Among 10 crystals that contain gallium, which one has an effective electron mass of 0.22 mₑ to within 0.01 mₑ? I find out by calculating candidates one by one with PBE+D4, in CP2K. The structures used here had been relaxed beforehand with PBEsol, not with the method of the calculations themselves. I list the minimum direct gap of each candidate as found in earlier calculations.

| candidate | structure | minimum direct gap (eV) |
|---|---|---|
| ZnGa2Te4 | I-4 | 1.3 |
| MgAlGaO4 | Imma | 3.9 |
| Al2Ga3As5 | R3m | 0.9 |
| Al5Ga2InSb2As6 | Pm | 0.6 |
| AlGa3As3P | R3m | 1.0 |
| GaIn5P6 | P3m1 | 0.5 |
| Al4Ga4SbAs7 | Pm | 0.4 |
| ZnGa2Se4 | I-4 | 1.5 |
| AlGa4InAs2P4 | Cm | 1.2 |
| AlGaIn6N8 | P3m1 | 0.4 |

The choice is guided by a trend seen earlier for crystals that contain gallium. Where the minimum direct gap is larger, the effective electron mass is mostly larger as well. The first candidate is GaIn5P6, and its effective electron mass comes out as 0.07 mₑ. Too low. I therefore pick ZnGa2Se4, whose minimum direct gap is larger at 1.5 eV, and obtain 0.14 mₑ. To bring the value up I take MgAlGaO4, whose minimum direct gap of 3.9 eV is larger. It yields 0.33 mₑ. After three runs, I have not found a suitable crystal. The results and the search rule place the minimum direct gap of the wanted crystal between 1.5 eV and 3.9 eV, and no candidate left untried lies in that interval. The nearest value I obtained was 0.14 mₑ, for ZnGa2Se4.